At which strain along [010] under uniaxial stress does the volume per atom of CrW2Mo5N8 (Pm) come to 9.575 Å³, within 0.008 Å³? We determine this with PBEsol in VASP 6.6.1. Only the settings -3, -2, -1 and 0 % are open to calculation.

We start at 0 % and obtain 9.673 Å³. The current result is too high. It is known that stretching a crystal usually gives it more volume. The search accordingly steps to −2 %, where the value becomes 9.569 Å³. This is close enough to the target of 9.575 Å³, which ends the search after two runs.